Finding the biaxial strain in the (001) plane at which Si2Ge3Sn (Imm2) reaches a chosen in-plane stress

At what biaxial strain in the (001) plane does the in-plane stress of Si2Ge3Sn (Imm2) come to 2.29 GPa, within 0.20 GPa? Calculations with GFN1-xTB in tblite will settle this. We should keep in mind that runs can only be made at the following settings: -2.4, -1.2, +1.2 and +2.4 %.

Starting at -2.4 %, we find -2.64 GPa. The value so far is too low. Since more stretching needs more tensile stress, the next setting should lie on the side this indicates, and so we take -1.2 %, which gives -1.27 GPa.

If we draw a straight line through the last two points, it meets the target near +1.9 %. We take +2.4 %, the closest setting we have, and obtain 2.27 GPa. With this the target of 2.29 GPa is reached within the tolerance, and the search ends after three runs.